# Which share of Sc replaced by Ga gives Sc2O3 (R-3c) the wanted formation energy

The target was a formation energy of -2.10 eV/atom for Sc2O3 (R-3c), within 0.08 eV/atom, reached by varying the share of Sc replaced by Ga. The calculations used PBEsol in Quantum ESPRESSO. Runs were possible only at 0, 25, 50, 75 and 100 %.

Run 1 was made at 75 % and gave -2.33 eV/atom. Since the result was too low and the direction was not yet known, a run at 25 % was added. It returned -3.18 eV/atom. A linear estimate from the last two runs put the target near 89 %. The run at 100 %, the closest setting available, gave -1.93 eV/atom. Between 75 % and 100 %, adjacent among the available settings, the result passed through -2.10 eV/atom. Neither run was within the tolerance, however. The best was 100 % (-1.93 eV/atom). Linear interpolation placed the target at roughly 89 %.